Which of 8 crystals of space group Cm that contain sulfur has a band gap of 1.29 eV, within 0.07 eV? Candidates are run in turn with PBE in SIESTA 5.4.2.

The formation energy of each candidate is known from earlier calculations and is listed below.

```
candidate      formation energy (eV/atom)
CdZnS2                             -0.749
Be3HgS4                            -0.706
Mg3SnPb2Se3S3                      -0.937
Ag2As2TeSe2S3                       0.018
Cd10Te8SeS                         -0.427
Au2As2TeSe2S3                       0.078
Cu2As2TeSe2S3                       0.018
Zn3HgS4                            -0.681
```

Earlier results for crystals of space group Cm that contain sulfur show that those with a higher formation energy mostly have a smaller band gap. This guides the choice of candidates.

The search begins with CdZnS2, for which the result is 1.63 eV. The result is too high. Zn3HgS4, with a higher formation energy (-0.681 eV/atom), follows and gives 1.25 eV. This crystal meets the target, and no further candidates need to be checked.